Effective electron mass across crystals that contain calcium

This entry looks for an effective electron mass of 0.526 mₑ, to within 0.020 mₑ, among 10 crystals that contain calcium, calculating one candidate at a time with LAK in VASP. Before these calculations, all crystal structures had been relaxed with PBE.

From earlier runs, the band gap of each candidate is as follows.

| candidate | band gap (eV) |
|---|---|
| Ca2ScVO6 (I4/m) | 1.982 |
| CaIn2AsP (P6_3mc) | 0.814 |
| Ca2PbBr6 (P-3m1) | 3.666 |
| CaZr2PbO6 (P4/mmm) | 3.398 |
| CaMgC4 (Cm) | 2.699 |
| Ca2PbF6 (P-3m1) | 5.175 |
| Ca2TiSnO6 (Amm2) | 3.234 |
| CaIn2Se4 (I-42m) | 1.670 |
| Ba2CaHf3O9 (Amm2) | 4.387 |
| CaY2S4 (spinel) | 3.156 |

Earlier results for crystals that contain calcium show that those with a larger band gap mostly have a larger effective electron mass. This guides the choice among the candidates. Starting with CaIn2Se4, the result is 0.211 mₑ. With the value too low, CaY2S4 comes next for its larger band gap of 3.156 eV, and it gives 0.552 mₑ. Above target, so the next pick is CaMgC4, whose band gap, 2.699 eV, is smaller. Result: 0.519 mₑ. That matches the target within tolerance, and the search ends with this crystal.